## Finding the right thickness of a film with (100) faces for the band gap of Zn2CdSeS2 (I-4m2)

We looked for the thickness of a film with (100) faces that brings the band gap of Zn2CdSeS2 (I-4m2) to 1.712 eV, with a tolerance of 0.030 eV, using PBEsol in GPAW. The calculations could be done at 4, 5.9, 7.9 and 9.9 Å only.

At 7.9 Å, the result is 1.821 eV.

The value is above the target, but from a single run we do not know in which direction to move. A second run at 9.9 Å gives 1.712 eV.

That lies within the tolerance of the target, so no more runs are needed.